This part concerns ZnCdO2 (P3m1). Using LDA calculations in SIESTA, I search for the biaxial strain in the (0001) plane at which its volume per atom is 13.36 Å³, give or take 0.01 Å³. My runs are restricted to -1.5, -1, -0.5 and 0 %.

I started at −1.5 %, which gives 13.23 Å³.

The value so far was too low. Since stretching a crystal usually gives it more volume, I moved to −1 %, on the side this points to, and obtained 13.29 Å³.

Fitting a line to the last two runs puts the target at about −0.42 %, so I went to −0.5 % as the nearest setting. It gives 13.36 Å³.

With that, the target of 13.36 Å³ is met within the tolerance, after three runs in total.